Using PET-OMat-S in UPET 0.3.1, we calculate the mean nearest-neighbour distance of 9 crystals of three elements in sequence until one reaches 2.599 Å within 0.007 Å. For all candidates, the mean atomic mass is available beforehand:

```
candidate,structure,mean atomic mass (u)
HfNbSi2,Immm,81.9
TaSi5C6,P31m,32.8
YAl8Co4,I4/mmm,41.6
TaNb5As6,Amm2,91.3
TiNb3Ru4,Cmmm,91.4
Nb6SnPb,Pm-3,110.4
Mg2AuGe,F-43m,79.6
InCu6Bi,Pmm2,88.1
NiCu5Sn2,Pm,76.7
```

Prior data on crystals of three elements link a higher mean atomic mass with a larger mean nearest-neighbour distance in most cases. This relation directs the search.

We start with TaSi5C6, which gives 1.909 Å. To raise the result, the search moves to a higher mean atomic mass with TiNb3Ru4 (91.4 u), which gives 2.686 Å. A straight line through the last two results puts the target at a mean atomic mass of about 84.8 u. Of the remaining candidates, HfNbSi2 comes nearest (81.9 u) and gives 2.648 Å. Linear estimation gives a mean atomic mass of about 69.6 u for the target. Among the candidates left, NiCu5Sn2 lies nearest at 76.7 u, and its result is 2.601 Å. No further candidates need to be examined, since this crystal meets the tolerance.